Screening of crystals that contain chlorine for a specified band gap

Among 12 crystals that contain chlorine, the crystal with a band gap of 4.476 eV, within 0.200 eV, was searched for by calculating candidates individually with PBE in GPAW.

The mean nearest-neighbour distance of each candidate, as obtained in earlier calculations, appears in the table below.

| candidate | structure | mean nearest-neighbour distance (Å) |
|---|---|---|
| VCrCl2F6 | Fm-3m | 2.1321 |
| CsSrI2Cl | Pm | 3.1956 |
| KBa2PCl2 | P-6m2 | 3.2101 |
| Sn4Sb2BrCl | P2/m | 3.1053 |
| Cd2PCl | P3m1 | 2.5614 |
| CuClF | half-Heusler | 2.4409 |
| CuCl | rock salt | 2.5738 |
| Ag3TeS3Cl | R3m | 2.4940 |
| Y2Ni3PCl | R3m | 2.3919 |
| Li12IBr2Cl9 | C2/m | 2.5778 |
| K3BrCl2 | P-3m1 | 3.3202 |
| Ag4BrCl3 | Pm-3m | 2.8352 |

In previous work on crystals that contain chlorine, crystals with a larger mean nearest-neighbour distance were found for the most part to have a larger band gap. This observation informed the order in which candidates were examined.

The first candidate, Y2Ni3PCl, gave a band gap of 0.000 eV.

Since the value was too low, K3BrCl2 was calculated next, its mean nearest-neighbour distance of 3.3202 Å being larger. The result was 4.516 eV.

As the value lies within the tolerance, this is the crystal sought, found after two runs.